This search runs through 12 crystals of space group I4/mmm one at a time, calculating the maximum atomic spin moment with PBEsol in CP2K, until one gives 1.967 μB within 0.070 μB. Each candidate has a density of states near the Fermi level from earlier calculations. These are listed below.

```
candidate     DOS within 0.2 eV of the Fermi level (states/eV per atom)
BaMn2As2                                                          0.150
Co2Cu                                                             1.322
La2Co2Se2O3                                                       0.367
SrCr2As2                                                          0.712
Mn3Ga                                                             0.762
CoCu2                                                             0.784
Mn3Al                                                             0.874
Fe2Pd                                                             0.816
Fe2Ni                                                             0.760
ScMn5Sn2C2                                                        0.781
CoPt2                                                             0.898
Sr2Fe2Se2OF2                                                      0.336
```

Among crystals of space group I4/mmm, a higher density of states near the Fermi level has mostly gone with a smaller maximum atomic spin moment in earlier results. The search uses this as a guide. First, Sr2Fe2Se2OF2 is calculated. Result: 3.501 μB. This is too high, so the next candidate has a higher density of states near the Fermi level: CoPt2, with 0.898 states/eV per atom. It gives 2.012 μB. This matches 1.967 μB within the tolerance. The search ends here.